A search among crystals that contain tin for a chosen band gap

Among 8 crystals that contain tin, I looked for one with a band gap of 1.7 eV, within 0.1 eV, calculating the band gap with r2SCAN in the unnamed plane-wave code for one candidate at a time. The following table gives the volume per atom of the candidates, taken from earlier calculations.

```
candidate           volume per atom (Å³)
Cu2ZnSnSe4 (I-4)                    23.1
HfSn3 (Cu3Au type)                  23.8
SnO2 (Cmce)                         13.9
CoSn3 (Cu3Au type)                  21.4
Sn2P (rutile)                       28.0
SnO2 (Cmm2)                         12.1
MoSn (WC type)                      18.7
ZnSnN2 (R-3m)                       11.2
```

Among crystals that contain tin, a larger volume per atom has mostly gone together with a smaller band gap in earlier results, and this guided the search. The first candidate was Sn2P, for which the band gap came out as 0.0 eV. To bring the value up, the next crystal needed a smaller volume per atom. I took MoSn, with 18.7 Å³, and the result was 0.0 eV. As the value was too low, I moved to SnO2 (Cmm2), whose volume per atom of 12.1 Å³ is smaller. It gave 1.8 eV. The search can stop here, as this crystal matches the target value, 1.7 eV.